Which of 12 crystals with the rutile structure that contain oxygen has a mean nearest-neighbour distance of 1.9197 Å, within 0.0090 Å? To find out, I calculated the mean nearest-neighbour distance with PW91 in SIESTA 5.4.2 for one candidate after another.

For all candidates the mean atomic mass was known beforehand, as listed here.

| candidate | mean atomic mass (u) |
|---|---|
| TiO2 | 27 |
| TaO2 | 71 |
| PdO2 | 46 |
| NbO2 | 42 |
| OsO2 | 74 |
| PbO2 | 80 |
| GeO2 | 35 |
| MnO2 | 29 |
| WO2 | 72 |
| SnO2 | 50 |
| SiO2 | 20 |
| HfO2 | 70 |

The choice of candidates follows earlier results for crystals with the rutile structure that contain oxygen: there, those whose mean atomic mass is higher mostly have a mean nearest-neighbour distance that is larger as well.

The search began with HfO2, which gave a mean nearest-neighbour distance of 2.0990 Å.

That is too high, so I moved to a crystal with a lower mean atomic mass: GeO2, at 35 u. It gave 1.9199 Å.

That matches the target of 1.9197 Å within the tolerance, which makes this crystal the one sought. The search took two runs.